### Choosing the pressure at which Cs2TiCu2Se4 (P4_2/mcm) attains a required effective electron mass

This section looks for the pressure at which the effective electron mass of Cs2TiCu2Se4 (P4_2/mcm) comes to 0.812 mₑ (to within 0.004 mₑ). The calculations use PBEsol in SIESTA. A run may be requested at 0, 0.5, 1, 1.5 and 2 GPa, but not at any other setting.

At 0 GPa, the starting point, the result is 0.846 mₑ. With the first setting already at the limit of the range and its result too high, every remaining candidate lies on one side. Next in line is 0.5 GPa, with a result of 0.813 mₑ. That is close enough to the target to count, and the search ends here.